From 12 crystals of space group R3m that contain phosphorus, a crystal is to be identified whose band gap is 0.68 eV, within 0.06 eV. The band gap is obtained one candidate at a time from PBE calculations in Quantum ESPRESSO.

The values of formation energy from earlier calculations are collected in the following table.

| candidate | formation energy (eV/atom) |
|---|---|
| Al5As3P2 | -0.54 |
| Al3GaSb2P2 | -0.28 |
| Hg2PCl | -0.15 |
| In4SbAs2P | -0.18 |
| Al2Ga5As5P2 | -0.41 |
| Al2GaIn4P7 | -0.35 |
| CaZnPI | -0.97 |
| Ga3InBi3P | -0.01 |
| GaB3Sb2P2 | 0.09 |
| Al5SbAs3P | -0.42 |
| CuPSe2 | 0.02 |
| Al3Ga2As3P2 | -0.47 |

Among crystals of space group R3m that contain phosphorus, the band gap has in earlier results mostly fallen as the formation energy rises, and the search is guided accordingly.

The search begins with Al3GaSb2P2. Its band gap is calculated to be 0.00 eV.

The result lies below the target. The next choice is therefore Al5As3P2, whose formation energy of -0.54 eV/atom is lower. Its result is 1.40 eV.

A straight line through the last two results puts the target at a formation energy of about -0.41 eV/atom. Of the crystals left, Al2Ga5As5P2 comes nearest, with -0.41 eV/atom. It gives 0.67 eV.

This crystal therefore satisfies the condition, and the search ends after three runs.